At which share of Os replaced by Ru does the mean nearest-neighbour distance of OsSi (CsCl type) come to 2.517 Å, within 0.001 Å? To answer this, LDA calculations are run in ABINIT at several settings. No run can be made at settings other than 0, 25, 50, 75 and 100 %.

The first run, at 25 %, gives 2.522 Å. That is higher than needed. To find out which way to go, a second run is made at 50 %, with the result 2.517 Å. This result is within the tolerance, so the search ends here.